### Which of the crystals of space group Pmmm that contain platinum has the wanted net spin moment per atom?

Using GPAW with LDA, candidates from 12 crystals of space group Pmmm that contain platinum are calculated one by one until the net spin moment per atom matches 1.163 μB within 0.040 μB. The crystal structures were relaxed beforehand with PBEsol, a different method from the one used for these values. For each candidate, the density of states near the Fermi level was obtained in earlier calculations. The values are collected here.

\begin{tabular}{lr}
\hline
candidate & DOS within 0.2 eV of the Fermi level (states/eV per atom) \\
\hline
Fe2NiPt & 0.7 \\
FeNiPdPt & 1.0 \\
CoCuPdPt & 1.5 \\
FeCo2Pt & 1.1 \\
Fe2CoPt & 1.2 \\
FePd2Pt & 1.0 \\
AlFePtRh & 1.0 \\
CoPdPtRu & 1.6 \\
FeNi2Pt & 1.1 \\
FeCoPdPt & 0.8 \\
Co2PdPt & 1.2 \\
Fe2PdPt & 0.7 \\
\hline
\end{tabular}

For crystals of space group Pmmm that contain platinum, the density of states near the Fermi level and the net spin moment per atom mostly move in opposite directions in earlier results, with a higher density of states near the Fermi level going with a smaller net spin moment per atom. The choice below follows this.

Starting with FeNi2Pt, the result is 1.031 μB.

Since the result is too low, we pick a crystal with a lower density of states near the Fermi level, namely FeNiPdPt (1.0 states/eV per atom), and get 1.140 μB.

That is within the tolerance, so this crystal is the answer, found after two runs.